# Ti2TaAl3 (Pmmm): setting the volume per atom by varying the biaxial strain in the (100) plane

The aim is to find the biaxial strain in the (100) plane that brings the volume per atom of Ti2TaAl3 (Pmmm) to 16.70 Å³, with a tolerance of 0.04 Å³. Runs were done with PBEsol in GPAW 26.7.0. Only a fixed set of settings can be used for the runs, namely 0, +1, +2 and +3 %.

A first calculation was made at 0 %, giving 15.99 Å³. The value so far is too low. Since stretching a crystal usually gives it more volume, the next run uses +2 %, which gives 16.47 Å³. A linear estimate from the last two runs puts the target at about +3.0 %. The closest setting available, +3 %, was used and gives 16.72 Å³. This falls within the tolerance, so the search is complete after three runs.